# Search over biaxial strain in the (10-10) plane for the volume per atom of BaSi2 (CdI2 type)

For BaSi2 (CdI2 type), the biaxial strain in the (10-10) plane giving a volume per atom of 24.602 Å³, within 0.050 Å³, was sought. The runs used PBEsol in SIESTA. Runs were available for -1.5, -0.75, 0, +0.75 and +1.5 %, and only for these.

The search began at +0.75 %, which gave 25.008 Å³.
-0.75 % was run next and gave 24.507 Å³. It lay on the side indicated by physics, since stretching a crystal usually gives it more volume and the value so far had been too high.
The target lay between the results at -0.75 % and +0.75 %, so 0 %, between them, was run next. It gave 24.758 Å³.
No setting met the tolerance. The target of 24.602 Å³ lay between the results for the neighbouring settings -0.75 % and 0 %, but neither was close enough. The closest was -0.75 %, with 24.507 Å³, and a straight line between the two results reached the target at about -0.47 %.